## Search over biaxial strain in the (001) plane for a chosen band gap of Li4TeSeO8 (Amm2)

For Li4TeSeO8 (Amm2), the biaxial strain in the (001) plane that gives a band gap of 4.328 eV, within 0.008 eV, is sought with HSE06@PBE calculations in GPAW. All crystal structures had first been relaxed with PBEsol. Only the settings -3, -1.5, 0, +1.5 and +3 % are available for runs.

The first run, at -3 %, gives 4.266 eV. The first run sat at the edge of the settings and fell short. Only one side is left to try. -1.5 % comes next and yields 4.330 eV. That meets the target of 4.328 eV within tolerance. The search stops here, after two runs. Interpolation between the runs gives about -1.55 % for exactly 4.328 eV.